Which share of Ga replaced by In gives AlGa4AsP4 (Cm) a formation energy of -0.3142 eV/atom, within 0.0080 eV/atom? Runs with PET-OMat-S+D3(BJ) in UPET settle it. Only 0, 25, 50, 75 and 100 % are available as settings for the runs.

Starting point: 100 %, giving -0.2461 eV/atom.

The first run used an end setting of the range and its result was too high, so only settings on one side remain. The next is 75 %, which gives -0.2807 eV/atom.

A linear estimate based on the last two runs gives about 51 %. The closest setting available is 50 %, with -0.3171 eV/atom.

The result is close enough to -0.3142 eV/atom, and the search ends here.